### A search among crystals that contain bismuth for a given formation energy

To find a crystal among 13 crystals that contain bismuth whose formation energy equals −1.78 eV/atom within 0.07 eV/atom, we calculated the formation energy candidate by candidate using LDA in SIESTA 5.4.2. The table below gives the known mean atomic mass for every candidate.

```
candidate          mean atomic mass (u)
LiBiSCl2 (Cmcm)                    63.8
BiSbTe3 (R3m)                     142.7
BiTeF (P6_3mc)                    118.5
Pt2Bi2Te5 (P-3m1)                 160.7
Sr2CaBi2 (P-3m1)                  126.7
BiSbTe2S (C2/m)                   123.6
LiScBi2O7 (C2)                     52.9
Bi2SbSe3 (P-3m1)                  129.4
In2BiAs (P-4m2)                   128.4
Ba2BiSbO6 (C2/m)                   70.1
ZnInBiTe (R3m)                    129.2
BiSbTeSe2 (P2/m)                  123.3
BaMg2Bi2 (P-3m1)                  120.8
```

Among crystals that contain bismuth, earlier results indicate that a higher mean atomic mass is mostly accompanied by a higher formation energy. This relation was used to select the next candidate. The search started with BiSbTe3, whose formation energy comes out as −0.17 eV/atom. As the value lies above the target, the search continued with LiBiSCl2, which has a lower mean atomic mass of 63.8 u and gives −1.36 eV/atom. The value exceeds the target, and we therefore selected LiScBi2O7, whose mean atomic mass of 52.9 u is lower. Its calculation gives −1.77 eV/atom. This result, −1.77 eV/atom for LiScBi2O7, meets the target of −1.78 eV/atom after three runs.